Search over pressure for a target mean nearest-neighbour distance in Ga3Au (Pm-3n)

At which pressure does the mean nearest-neighbour distance of Ga3Au (Pm-3n) come to 2.677 Å, within 0.004 Å? This is determined by calculations with r2SCAN+SOC in the unnamed code. The search is confined to 0, 2.5, 5 and 10 GPa, since runs are possible at these settings only.

The initial calculation is made at 10 GPa and returns 2.586 Å. Status: the value is too low. It is known that pressure usually brings the atoms closer together. Setting 5 GPa lies on the side this indicates, and its result is 2.624 Å. A straight line through the two latest points meets the target near −2.0 GPa, so 0 GPa is chosen. Result: 2.675 Å. This is within tolerance of the target, and the search ends.